### Maximum zone-centre phonon frequency without LO shift among crystals of three elements

Problem: which of 17 crystals of three elements has a maximum zone-centre phonon frequency without LO shift of 347.9 cm⁻¹, to within 20.0 cm⁻¹? We calculate the maximum zone-centre phonon frequency without LO shift with PBEsol in VASP 6.6.1, one candidate at a time. Earlier calculations give the bulk modulus of each candidate, as listed in the table below.

```
candidate                  bulk modulus (GPa)
LaAlO3 (cubic perovskite)              209.09
NbGaPt (half-Heusler)                  184.48
HfNbO4 (P-4m2)                         211.99
Ga4InN5 (I-4)                          175.34
AlGaS3 (R-3)                            98.27
MgGaIn2 (I-4m2)                         47.96
Mg4VN4 (P-43m)                         133.18
TiMoN2 (P4/mmm)                        331.83
ScGaAg2 (Heusler)                      105.56
CuAgS (Cmcm)                            52.34
Cs4ZnCl6 (Im-3m)                        12.35
Ti3AlN2 (P6_3/mmc)                     189.26
Sb4Te5Se (C2/m)                         37.32
TaNiSi (half-Heusler)                  202.70
ScInN2 (I4_1/amd)                      193.99
Ge2PbC3 (P3m1)                         145.84
Al3GaSb4 (P-4m2)                        53.45
```

Earlier results for crystals of three elements show that those with a higher bulk modulus mostly have a higher maximum zone-centre phonon frequency without LO shift. We use this to decide which candidate to try next.

1. The first candidate is Cs4ZnCl6, and its maximum zone-centre phonon frequency without LO shift comes out as 203.3 cm⁻¹.
2. As the value falls short of the target, the next candidate is chosen with a higher bulk modulus. This is Al3GaSb4 (53.45 GPa), which yields 334.7 cm⁻¹.

The search ends here, since this is the crystal we wanted.